Target: a density of states near the Fermi level of 0.600 states/eV per atom for HfMoSi (Pnma), within 0.020 states/eV per atom. Setting varied: thickness of a film with (001) faces. Method: PBEsol in Quantum ESPRESSO. Keep in mind that the calculations are available at 4.1, 8.1, 12.2 and 16.3 Å and at no other settings.

Starting at 4.1 Å, we obtain 0.898 states/eV per atom. Starting from an extreme setting, the first result was too high. Settings on that side are exhausted by definition, so we move inward to 8.1 Å. The result there is 0.608 states/eV per atom. This falls inside the tolerance, so no further runs are needed. In total the search took two runs.